For BN (P6_3/mmc) we seek the strain along [1-100] under uniaxial stress that brings its uniaxial stress to -24.880 GPa, allowing a tolerance of 3.000 GPa. The calculations are run with LDA in CP2K. Only the settings -3, -1.5, +1.5 and +3 % can be computed. Intermediate values are not available.

Starting at -1.5 %, the result is -13.104 GPa. Our value is too high at this stage. Since more stretching needs more tensile stress, the next setting to try is -3 %, and it gives -26.870 GPa.

This lies within the tolerance, so we are finished after two runs. If we interpolate between the calculated points, exactly -24.880 GPa corresponds to about -2.78 %.